### A target minimum direct gap among crystals of four elements

Below, 15 crystals of four elements are examined one at a time until one has a minimum direct gap within 0.100 eV of 1.394 eV. Each minimum direct gap is calculated with PBE in VASP 6.6.1. The table below lists the formation energy of each candidate, taken from earlier calculations.

\begin{tabular}{lrr}
\hline
candidate & structure & formation energy (eV/atom) \\
\hline
BaHfAl2O6 & R3 & -2.967 \\
Ca2ZrSnO6 & Amm2 & -2.657 \\
GaIn3Cd2O8 & R-3m & -1.488 \\
LaScAl2O6 & Imm2 & -3.218 \\
BaSrMg4Sb4 & P-3m1 & -0.764 \\
Cs2GaAgCl6 & P-3m1 & -1.386 \\
Zn5Te2Se2S & R3m & -0.584 \\
SrAl2SnO6 & Imm2 & -2.484 \\
Al3Ga3P5N & Pmm2 & -0.425 \\
Cs2ScInBr6 & Fm-3m & -1.673 \\
YSc6InN8 & Pmm2 & -1.573 \\
Sc2PbB2Se7 & R32 & -0.630 \\
KLaSn2O6 & I-42m & -2.089 \\
TaNbH2O6 & R3 & -1.945 \\
Al2Ga2Sb3As & R3m & -0.190 \\
\hline
\end{tabular}

We rely on a trend seen in earlier results for crystals of four elements. Those with a higher formation energy mostly have a smaller minimum direct gap.

The search begins with Zn5Te2Se2S, and the result is 0.394 eV. Since the value falls short of the target, Cs2GaAgCl6 was taken next because of its lower formation energy of -1.386 eV/atom. The result is 2.362 eV. The last two results, joined by a straight line, suggest a formation energy of about -0.992 eV/atom. Among those left, BaSrMg4Sb4 (-0.764 eV/atom) is closest. The result is 1.375 eV. That matches the target of 1.394 eV, so this crystal is the one sought.